We search 11 arsenic vacancies for one whose defect formation energy equals 1.343 eV within 0.100 eV. Each candidate in turn gets a calculation with PBE in VASP 6.6.1.

Earlier calculations give the outward shift of the neighbours of each candidate, as the following table lists.

| candidate | crystal structure | defect | mean outward shift of neighbours (Å) |
|---|---|---|---|
| WMoAsP3 | Cm | As vacancy, cell of 35 atoms | -0.05 |
| CoAs3 | Im-3 | As vacancy, cell of 31 atoms | 0.05 |
| Ga2In2AsP3 | R3m | As vacancy, cell of 31 atoms | -0.20 |
| Al2GaAs2P | P3m1 | As vacancy (next to 3 Al and 1 Ga), +1.5% biaxial strain in the (0001) plane, cell of 23 atoms | -0.13 |
| Al4AsP3 | R3m | As vacancy, cell of 31 atoms | -0.18 |
| Na3Sc3Ag6As4P2 | P321 | As vacancy (next to 6 Ag and 3 Na), cell of 35 atoms | -0.10 |
| Al5InAs6 | P-3m1 | As vacancy (site 3 of 3), cell of 35 atoms | 0.20 |
| Ga4As3P | P-43m | As vacancy, cell of 31 atoms | -0.23 |
| CaMgAsBr | Pmm2 | As vacancy, cell of 31 atoms | -0.30 |
| EuAgAs | P6_3/mmc | As vacancy, cell of 23 atoms | -0.28 |
| Ga3Sb2As | P3m1 | As vacancy, cell of 23 atoms | -0.18 |

Among arsenic vacancies, a larger outward shift of the neighbours mostly goes with a lower defect formation energy, as earlier results show. The search uses this to choose its candidates.

A first calculation for the As vacancy in Ga2In2AsP3 yields 1.816 eV.

The result lies above the target. We therefore turn to the As vacancy in Al2GaAs2P, whose outward shift of the neighbours of -0.13 Å is larger, and obtain 3.728 eV.

Against the rule of thumb, the As vacancy in Al2GaAs2P takes us further from the target. The outward shift of the neighbours does not decide the outcome alone. A larger outward shift of the neighbours should bring the value down, so we try the As vacancy in Al5InAs6 (0.20 Å) and find 1.308 eV.

The crystal thus fulfils the condition, and the search ends after three runs.